**Adjusting the bulk modulus of Ag (fcc) by varying the share of Ag replaced by Au**

A search was made for the share of Ag replaced by Au at which the bulk modulus of Ag (fcc) equals 156.08 GPa to within 3.00 GPa, using EAM as implemented in LAMMPS 22 Jul 2025. Calculations are available only at 0, 25, 50, 75 and 100 %, so the search is confined to these settings.

At 100 %, the initial run yields 167.17 GPa. With the first run placed at one end of the range of settings and its result too high, the remaining candidates all lay on one side, and the following run, at 50 %, gave 137.05 GPa. The straight line connecting the two latest results crosses the target at about 82 %, and the nearest available choice, 75 %, gives 156.03 GPa. This is close enough to the target of 156.08 GPa, and the search ended after three runs.